Problem: find one of 12 crystals of space group I4_1/amd with a volume per atom of 10.3 Å³, allowing 0.3 Å³. Calculations use RPBE in SIESTA 5.4.2, one candidate at a time. The candidates and their known mean atomic masses:

| candidate | mean atomic mass (u) |
|---|---|
| TiO2 | 26.62 |
| CaCrO4 | 26.01 |
| SiO2 | 20.03 |
| NbO2 | 41.63 |
| ScAlN2 | 24.99 |
| ZrO2 | 41.07 |
| NaYO2 | 35.97 |
| NbAl | 59.94 |
| TiAl | 37.42 |
| NaLuO2 | 57.49 |
| ZrSiO4 | 30.55 |
| SrSi2 | 47.93 |

For crystals of space group I4_1/amd, earlier results indicate that the volume per atom is mostly larger where the mean atomic mass is higher. The choice of candidates follows this trend. We begin with NbO2 and obtain 12.3 Å³. The value exceeds the target, so the choice moves to a lower mean atomic mass. NaYO2 (35.97 u) gives 14.4 Å³. The rule of thumb fails for NaYO2: its result is further from the target. The mean atomic mass does not account for everything, so the search goes on. With the result too high, ScAlN2 is calculated next, as its mean atomic mass of 24.99 u is lower. The value obtained is 10.3 Å³. Since this agrees with the target 10.3 Å³, the crystal sought has been found.